We want to find the biaxial strain in the (100) plane at which Si2SnO6 (C222) has a minimum direct gap of 4.852 eV, to within 0.020 eV, using HSE06@PBE in GPAW. The crystal structures used here had been relaxed beforehand with PBE. The calculations can only be carried out at -1.5, 0, +1.5 and +3 %, so the answer has to come from among these settings.

The search begins at 0 %, where the value is 4.989 eV. This is too high, and a single run does not tell us which way to go, so a second run is made at +3 %. It gives 4.674 eV. Drawing a straight line through the last two results puts the target near +1.3 %, so we run at +1.5 %, the closest setting available, and get 4.849 eV. This meets the tolerance, and the search is finished.